The aim is to find, among 10 crystals that contain silver, one with a Fermi velocity of 7.08 ×10⁵ m/s, give or take 0.40 ×10⁵ m/s. Candidates are calculated one by one with WC in GPAW 26.7.0. The geometries come from an earlier relaxation with PBEsol.

Already known for all candidates is the mean atomic mass, listed below.

```
candidate	structure	mean atomic mass (u)
CoAg3	Pmm2	95.64
Ni2AgSn	Heusler	85.99
InAgAu2	F-43m	154.16
Zn2AgAu	Heusler	108.90
AgW3	Cmmm	164.85
SrIn2Ag	P4/mmm	106.28
CuAgPd2	Heusler	96.06
LiAg3	I4/mmm	82.64
CuAgAu2	Heusler	141.34
AgF	rock salt	63.43
```

The choice is guided by a trend seen earlier for crystals that contain silver: those with a higher mean atomic mass tend to have a higher Fermi velocity.

First up is CuAgPd2, which gives 3.15 ×10⁵ m/s. Too low, so the next pick has a higher mean atomic mass. That is Zn2AgAu, at 108.90 u, and it comes out at 14.53 ×10⁵ m/s. That is too high, so a crystal with a lower mean atomic mass is next: SrIn2Ag, whose mean atomic mass is 106.28 u. It gives 6.94 ×10⁵ m/s. This crystal fits the target, and the search ends here.